### The strain along [100] under uniaxial stress at which CoB (Cmcm) reaches a target volume per atom

We determine the strain along [100] under uniaxial stress at which CoB (Cmcm) has a volume per atom of 7.484 Å³. The tolerance is 0.004 Å³. Calculations use LDA as implemented in VASP. Calculations are available only at -1.2, 0, +1.2 and +2.4 %.

We begin with 0 %, which gives 7.425 Å³.

The current result is too low. It is known that stretching a crystal usually gives it more volume. This points to +1.2 %, which yields 7.454 Å³.

We draw a straight line through the last two results. It reaches the target at about +2.4 %. At +2.4 %, the nearest option, we obtain 7.486 Å³.

This is within the tolerance, so no further run is needed.